For AlN (rock salt), we vary the biaxial strain in the (111) plane until the strain normal to the plane matches -0.15 % within 0.03 %. All runs use PBEsol in Quantum ESPRESSO. The available settings are limited to -2, -1, +1 and +2 %.

At -2 %, the first calculation yields 0.34 %. The current value is too high. Since a crystal that is stretched in a plane usually gets thinner across it, the next run uses +1 % and gives -0.16 %. The result meets the target of -0.15 % within the tolerance, so the search stops after two runs.